Goal: find the biaxial strain in the (0001) plane at which the Fermi velocity of Hg2AsF (P-6m2) reaches 6.135 ×10⁵ m/s, within 0.020 ×10⁵ m/s. Calculations with PBE in Quantum ESPRESSO 7.5. Runs are possible only at -1.5, -0.75, 0, +0.75 and +1.5 %.

First run at 0 % gives 5.892 ×10⁵ m/s.

The value falls short of the target. A probe at -1.5 % returns 6.129 ×10⁵ m/s.

This is within tolerance of the target, so the search ends.